# Which biaxial strain in the (001) plane gives Mg3Zn2CdO6 (Cm) the wanted mean nearest-neighbour distance

This search looks for the biaxial strain in the (001) plane at which the mean nearest-neighbour distance of Mg3Zn2CdO6 (Cm) comes to 1.993 Å, within 0.001 Å, using PBEsol+D3 in SIESTA. For this question, the workflow performs runs at -1.2, 0, +1.2 and +2.4 % and at no intermediate setting.

The first run, at 0 %, gives 1.987 Å. The current result is too low, and stretching a crystal usually moves its atoms apart. The next run therefore uses +2.4 % and yields 1.998 Å.

A straight line through the last two runs reaches the target at about +1.3 %. The nearest available setting is +1.2 %, which gives 1.993 Å. This lies within the tolerance of the target, so the search ends here.

The following table collects every run from this report in the order of execution.

| strain (%) | mean nearest-neighbour distance (Å) |
|---|---|
| 0 | 1.987 |
| 2.4 | 1.998 |
| 1.2 | 1.993 |